## Biaxial strain in the (001) plane required for a target density of states near the Fermi level in VPtTe4 (P2/m)

The question considered is which biaxial strain in the (001) plane brings the density of states near the Fermi level of VPtTe4 (P2/m) to 0.661 states/eV per atom, with a tolerance of 0.006 states/eV per atom. It is answered by PBEsol calculations in GPAW. Results exist for the settings -2.4, -1.2, 0, +1.2 and +2.4 % only. Intermediate settings were not computed.

A first calculation at +1.2 % gives 0.634 states/eV per atom. The result lies below the target. To establish the direction, a second calculation is performed at +2.4 %, which yields 0.658 states/eV per atom. This value lies within the tolerance of the target, and the search stops after two runs.